At what strain along [100] under uniaxial stress does the transverse strain of CoCu (C2/m) come to 0.550 %, to within 0.050 %? I looked for it with MEAM, run in LAMMPS. I can only run it at -1.6, -0.8, +0.8 and +1.6 %.

The first run, at +1.6 %, gives -0.487 %. The current value is too low. The relevant fact here is that a crystal that is stretched in one direction usually shrinks across it. Following it, the next setting is +0.8 %. That run gives -0.252 %. A linear estimate through the last two runs points to about -1.93 %. -1.6 % is the nearest setting available, and it gives 0.517 %. That result meets the target within the tolerance. No further runs are needed.

Below are all the runs I just described, in the order they were made.

```
strain (%),transverse strain (%)
1.6,-0.487
0.8,-0.252
-1.6,0.517
```